Which of these 17 crystals of space group Fm-3m has a degree of spin polarisation near the Fermi level of 91.40 %, within 4.00 %? To answer that, the candidates were calculated one at a time with r2SCAN in VASP. Earlier calculations give the mean nearest-neighbour distance for every candidate, listed here:

| candidate | mean nearest-neighbour distance (Å) |
|---|---|
| Sr2WMoO6 | 2.141 |
| Mg2FeF6 | 2.081 |
| FeRu7 | 2.669 |
| TiSnH6 | 1.842 |
| Sr2CoWO6 | 2.109 |
| Fe3Sn | 2.612 |
| NaMoF6 | 1.935 |
| La2TiVO6 | 2.113 |
| La2TiCoO6 | 2.100 |
| FeCu3 | 2.481 |
| Cs2MoBr6 | 2.838 |
| HfTiF6 | 2.008 |
| Sr2MnMoO6 | 2.117 |
| FeAg3 | 2.767 |
| Ca2CoWO6 | 2.087 |
| Sr2CrGeO6 | 2.059 |
| TaFe3 | 2.561 |

Earlier results for crystals of space group Fm-3m show that those with a larger mean nearest-neighbour distance mostly have a lower degree of spin polarisation near the Fermi level. That gives a sensible way to choose which candidate to try.

Starting with Sr2WMoO6, the calculated degree of spin polarisation near the Fermi level is 42.93 %. This is less than the target, which points toward a smaller mean nearest-neighbour distance. TiSnH6, with 1.842 Å, gives 98.72 %. A straight line through the last two results puts the target at a mean nearest-neighbour distance of about 1.881 Å. Of the crystals left, NaMoF6 comes nearest (1.935 Å), and it gives 100.00 %. This time the rule of thumb failed: NaMoF6 ended up further from the target. Clearly there is more to it than the mean nearest-neighbour distance, but the search continues. Since the value lies above the target, HfTiF6 is chosen for its larger mean nearest-neighbour distance of 2.008 Å. It yields 100.00 %. This is more than the target, which points toward a larger mean nearest-neighbour distance. Mg2FeF6, with 2.081 Å, gives 93.84 %. This crystal is the answer, since its result is within the tolerance of the target.